Control of the density of GaB2PN2 (Cm) by the pressure

Calculations with rev-vdW-DF2 in VASP 6.6.1 are used to find the pressure that brings the density of GaB2PN2 (Cm) to 3.533 g/cm³, within 0.040 g/cm³. Calculations are available only at the following settings: 0, 5, 10 and 15 GPa.

A first run is made at 0 GPa. It gives 3.222 g/cm³. Because pressure raises the density and the value so far is too low, 5 GPa is the setting to try next. It gives 3.550 g/cm³. With 3.550 g/cm³ at 5 GPa, the target of 3.533 g/cm³ is met after two runs. An interpolation between the runs gives about 4.74 GPa for exactly 3.533 g/cm³.